## Choice of strain along a shortest lattice vector under uniaxial stress for a target electron affinity of In6Se5S (single layer)

The aim is to find the strain along a shortest lattice vector under uniaxial stress at which the electron affinity of In6Se5S (single layer) reaches 4.31 eV, within 0.01 eV. Calculations with r2SCAN in VASP are used. Calculations are available only at -2, -1, 0, +1 and +2 %.

We start at −1 % and obtain 4.26 eV. This is too low, and one run does not show which way to go. A second run at −2 % gives 4.22 eV. A straight line through the two latest results meets the target near +0.2 %, so 0 % is run next. It gives 4.31 eV. This lies within the tolerance, and the search is complete.